For Bi2Te2S (R-3m), I searched for the biaxial strain in the (0001) plane that sets its volume per atom to 29.403 Å³, within 0.040 Å³, using PBEsol+D3(BJ) in SIESTA 5.4.2. I could only run the calculations at 0, +1.2, +2.4 and +3.6 %, so the answer has to come from those settings.

I began with +3.6 %, which gives 30.258 Å³.

So far the value was too high. It is well established that stretching a crystal usually gives it more volume, so the next setting to try was +1.2 %, and it gave 29.716 Å³.

Drawing a straight line through the last two results, I expect the target near -0.2 %. I ran the closest available setting, 0 %, and got 29.411 Å³.

That result lies within the tolerance, so three runs were all it took.